Screening crystals with the Heusler structure that contain ruthenium for a target elastic constant C44

Which of 13 crystals with the Heusler structure that contain ruthenium has an elastic constant C44 of 130.9 GPa, within 3.0 GPa? The elastic constant C44 is calculated with PET-MAD-S 1.6 in UPET 0.3.1, one candidate at a time.

From earlier calculations we know the mean nearest-neighbour distance of each candidate. These values are collected below.

| candidate | mean nearest-neighbour distance (Å) |
|---|---|
| RuWMo2 | 2.708 |
| AlCuRu2 | 2.565 |
| AgRu2W | 2.672 |
| Al2CoRu | 2.521 |
| AlRu2W | 2.643 |
| NbAlRu2 | 2.667 |
| TaAlRu2 | 2.663 |
| LiIn2Ru | 2.800 |
| AlRu2Mo | 2.640 |
| Al2RhRu | 2.583 |
| RuWGe2 | 2.651 |
| Al2NiRu | 2.530 |
| TiNbRu2 | 2.712 |

Earlier results for crystals with the Heusler structure that contain ruthenium show that those with a larger mean nearest-neighbour distance mostly have a lower elastic constant C44. This guides the choice.

Our first choice is AlRu2W, and its elastic constant C44 is 97.5 GPa.

The result is below the target. We therefore turn to a crystal with a smaller mean nearest-neighbour distance, namely Al2NiRu (2.530 Å), and obtain 132.9 GPa.

No further crystals need to be checked, since this one is within the tolerance of the target.